The aim is to find the pressure for which Ni7PtSi8 (Cm) has a lattice parameter b of 6.6584 Å, to within 0.0080 Å. Calculations with MACE-MPA-0, carried out in MACE 0.3.16, serve this purpose. For this purpose, computations are limited to the values 0, 2.5, 5 and 7.5 GPa.

An initial calculation at 7.5 GPa yields 6.5011 Å. The result so far is too low. The relation that pressure usually shortens the lattice parameters determines the side on which the search continues, and the calculation at 5 GPa yields 6.5505 Å. The last two runs, joined by a straight line, indicate the target at roughly -0.5 GPa. The closest setting that can be used is 0 GPa, where the result is 6.6621 Å. The result is therefore close enough to the target of 6.6584 Å, and the search ends after three runs.

The complete set of runs is given in the table below, in chronological order.

```
pressure (GPa)   b (Å)
7.5             6.5011
5               6.5505
0               6.6621
```